Mean nearest-neighbour distance of MgC2 (rutile) as a function of biaxial strain in the (001) plane

For MgC2 (rutile), I searched for the biaxial strain in the (001) plane that gives a mean nearest-neighbour distance of 1.5555 Å, within 0.0008 Å. The runs used r2SCAN in the unnamed plane-wave code. Any run would have to use one of -0.5, 0, +0.5 and +1 %.

Starting at 0 %, I got 1.5503 Å. The current value is too low. The relevant fact here is that stretching a crystal usually moves its atoms apart. Following it, the next setting is +1 %. That run gives 1.5606 Å. The linear estimate from the last two runs is about +0.50 %. I used +0.5 %, the closest setting, and got 1.5555 Å. That is within the tolerance, so the search stops here.